This section finds the strain along [0001] under uniaxial stress that gives Hf4NbCrN6 (P-3m1) a density of 11.87 g/cm³, within 0.01 g/cm³. All runs used PET-OMat-S as implemented in UPET. Only -1.2, 0, +1.2 and +2.4 % are available as settings for the runs.

We started at 0 %. This gives 11.81 g/cm³. It is known that stretching a crystal usually lowers its density. The result so far was too low, so the next setting was −1.2 %. This gave 11.86 g/cm³. The search stops here, since the result matches 11.87 g/cm³ within the tolerance.